This entry tracks the search for the biaxial strain in the (0001) plane that brings the minimum direct gap of WSe2 (P6_3/mmc) to 1.82 eV, within 0.02 eV, using HSE06+D3(BJ) calculations in VASP. Before these calculations, all structures had been relaxed with r2SCAN+D3(BJ). Runs exist for 0, +0.75, +1.5 and +2.25 % and for no other settings.

A first calculation at 0 % comes out at 1.94 eV. An extreme setting was tried first. The value there is too high. Only one direction is left open. Setting +1.5 % is run next. It yields 1.73 eV.

A linear estimate from the last two runs points to about +0.86 %. We use +0.75 %, the closest setting available, and get 1.83 eV. This lands within the tolerance around the target of 1.82 eV, so no further runs are needed.